## The ionisation energy of Sr2NF (Fd-3m) as a function of thickness of a film with (001) faces

The question is at which thickness of a film with (001) faces the ionisation energy of Sr2NF (Fd-3m) reaches 2.487 eV, within 0.002 eV. Calculations with r2SCAN+D4 in the unnamed plane-wave code answer it. Calculations are available only at 5.3, 7.9, 10.6 and 13.2 Å, so the answer must be chosen from these settings.

In the first run, at 5.3 Å, the value obtained is 2.314 eV.

The opening run, at the outermost setting, returned a value that is too low. The remaining candidates all lie on one side of it, so 10.6 Å follows, with a result of 2.487 eV. This meets the target of 2.487 eV within the tolerance, and no further runs are needed.